Crystals that contain oxygen: screening by mean nearest-neighbour distance

Which of these 10 crystals that contain oxygen reaches a mean nearest-neighbour distance of 2.01 Å within 0.01 Å? Running them in turn with SevenNet-0+D3(BJ) in SevenNet.

Mean atomic mass for all candidates, known beforehand:

| candidate | structure | mean atomic mass (u) |
|---|---|---|
| Mg4H2O5 | P-3m1 | 16.3 |
| TaNbGa2O8 | P2 | 45.1 |
| LaYAl2O6 | R32 | 37.8 |
| Hf4SN4O | Cm | 81.8 |
| ScTaPb2O6 | Amm2 | 73.6 |
| MgIn2O4 | spinel | 45.4 |
| Al2SiO5 | P-1 | 20.3 |
| AlBiO3 | P3m1 | 56.8 |
| YAlO3 | Imma | 32.8 |
| In2Cd3GeO8 | Cm | 54.8 |

Among crystals that contain oxygen, earlier results link a higher mean atomic mass to a larger mean nearest-neighbour distance in most cases. The choice follows this.

Started with YAlO3. Got 1.96 Å. Under target, so higher mean atomic mass next. Candidate LaYAl2O6, mean atomic mass 37.8 u. Result: 1.99 Å. Linear estimate for mean atomic mass: 41.1 u. TaNbGa2O8 is closest among those left, with 45.1 u. Value 1.94 Å. Result for TaNbGa2O8 went the wrong way. Mean atomic mass alone does not decide it. Continuing. Under target, so higher mean atomic mass next. Candidate AlBiO3, mean atomic mass 56.8 u. Result: 2.01 Å. That matches the target of 2.01 Å. This is the crystal we looked for.